## A wanted electron affinity within a set of films that contain aluminium

Among 9 films that contain aluminium, we look for an electron affinity of 3.23 eV, within 0.07 eV. The electron affinity of each candidate is calculated in turn, with PBE0@PBE in GPAW. The structures used here had already been relaxed with another method, PBEsol. Earlier calculations provide the band gap for all candidates, listed here.

| candidate | crystal structure | film | band gap (eV) |
|---|---|---|---|
| Al3GaO6(11-20) | R-3 | 4.8 Å | 5.43 |
| AlAs(11-20) | wurtzite | 16.0 Å | 2.81 |
| Al3AsP2(010) | Imm2 | 11.8 Å | 2.35 |
| Al2InAsP2(11-20) | P3m1 | 6.0 Å | 1.84 |
| TaAlO4(010) | Pbcn | 5.6 Å | 7.07 |
| Al2Ga5In3N10(11-20) | – | 8 Å, Al at the surface | 2.85 |
| AlGaO3(10-11) | R-3 | 8.1 Å | 5.35 |
| AlGaIn3As5(010) | Cm | 8.4 Å | 2.25 |
| YAlN2(11-20) | P3m1 | 5.2 Å | 3.11 |

Among films that contain aluminium, a larger band gap has mostly gone with a smaller electron affinity in earlier results. This tells us where to look first.

The search starts at Al2InAsP2(11-20), and the electron affinity we obtain is 4.41 eV. To bring the result down, we pick a crystal with a larger band gap, namely AlGaO3(10-11) at 5.35 eV. The calculation gives 3.67 eV. Too high. We therefore choose TaAlO4(010), with a larger band gap of 7.07 eV, and obtain 2.09 eV. From the last two results, a straight line suggests a band gap of roughly 5.83 eV. Among the candidates still open, Al3GaO6(11-20) is closest with 5.43 eV. It gives 3.19 eV. This crystal meets the target of 3.23 eV within the tolerance, so it is the one we were looking for. The search took four runs.